Search over pressure for a target volume per atom of Mn3GaC (Pm-3m)

Which pressure gives Mn3GaC (Pm-3m) a volume per atom of 10.50 Å³ within 0.02 Å³? Calculations with PBEsol in the unnamed code answer this. The accessible settings are limited to -2, -1, 0, 0.3, 0.7, 1.5, 3, 5 and 10 GPa.

A first calculation at 0.3 GPa returns 10.62 Å³.
The current value is too high. It is known that pressure lowers the volume per atom. Accordingly, 5 GPa comes next and yields 10.42 Å³.
The last two runs, joined by a straight line, point to about 3.12 GPa. At 3 GPa, the nearest setting available, the result is 10.50 Å³.
This meets the target within the tolerance, which ends the search.

For reference, the full sequence of runs is tabulated below.

| pressure (GPa) | volume per atom (Å³) |
|---|---|
| 0.3 | 10.62 |
| 5 | 10.42 |
| 3 | 10.50 |